The question here concerns InAs (zinc blende): for what thickness of a film with (110) faces is its band gap equal to 0.594 eV, within 0.050 eV? I address it with PBEsol, as implemented in GPAW. The available data are limited to the settings 4.3, 8.6, 12.9 and 17.2 Å.

The run at 4.3 Å, with which I began, gives 1.487 eV. I began at one end of the range of settings, and the result there was too high. All remaining candidates lie on the opposite side, so the second run uses 12.9 Å. It gives 0.563 eV. That is close enough to 0.594 eV, and the search is complete.